Out of 9 crystals that contain bromine, one with an effective electron mass of 0.80 mₑ is sought, within 0.01 mₑ. Each candidate is calculated in turn with PBE in FLEUR. The structures come from an earlier relaxation with PBEsol.

Known values of the band gap, from earlier calculations, are listed for each candidate below.

```json
[
  {"candidate": "Cs3I2Br (I4/mmm)", "band gap (eV)": 4.0},
  {"candidate": "CsInBrCl (P4mm)", "band gap (eV)": 2.6},
  {"candidate": "Mg2BrCl3 (P-6m2)", "band gap (eV)": 3.0},
  {"candidate": "MgAgHBr2 (Pmmm)", "band gap (eV)": 2.1},
  {"candidate": "CsRbCd2Br6 (Fm-3m)", "band gap (eV)": 0.8},
  {"candidate": "Tl2BrF (P4/mmm)", "band gap (eV)": 1.3},
  {"candidate": "Tl2IBr (P4/mmm)", "band gap (eV)": 1.6},
  {"candidate": "Cs2NaBr3 (P-3m1)", "band gap (eV)": 4.1},
  {"candidate": "CaBr2 (Pnnm)", "band gap (eV)": 4.6}
]
```

Previous results for crystals that contain bromine suggest a link: a larger band gap mostly comes with a larger effective electron mass. The choice of candidates follows this.

1. The search starts with CsInBrCl, which gives 0.33 mₑ.
2. The value lies below the target, so the next candidate needs a larger band gap. CaBr2, with 4.6 eV, gives 0.80 mₑ.

That settles it: this is the crystal that was looked for.